Finding the pressure that gives SnSiO4 (P2_1/c) a desired density

At which pressure does the density of SnSiO4 (P2_1/c) come to 6.086 g/cm³, within 0.010 g/cm³? We settle this by calculations with PBEsol in Quantum ESPRESSO. Calculations are available only at the following settings: 0, 2.5, 5 and 7.5 GPa.

At 7.5 GPa, the first run gives 6.124 g/cm³. The value so far is too high. Since pressure raises the density, the next setting to try is 2.5 GPa, which gives 5.998 g/cm³. From a linear estimate based on the last two runs, the target should be reached near 6.0 GPa. The closest setting we can use is 5 GPa, and it yields 6.062 g/cm³. No available setting reaches the target of 6.086 g/cm³ within the tolerance. The neighbouring settings 5 GPa and 7.5 GPa give results on either side of the target, but both fall outside it. The closest is 5 GPa, with 6.062 g/cm³. A straight line between the two results would reach the target at about 6.0 GPa.

Each run mentioned above appears in the table that follows, listed in the sequence in which it was made.

```
pressure (GPa)  density (g/cm³)
7.5                       6.124
2.5                       5.998
5                         6.062
```